The pressure that brings the lattice parameter c of SrPd2As2 (I4/mmm) to 10.059 Å ± 0.007 Å is sought, using LDA in VASP 6.6.1. Only the following settings are available for runs: 0, 2, 4 and 8 GPa.

Run 1 is at 0 GPa: 10.142 Å. Pressure usually shortens the lattice parameters. As the value is too high, 4 GPa is the next setting to try. It gives 10.061 Å. This is close enough to 10.059 Å. The search is complete.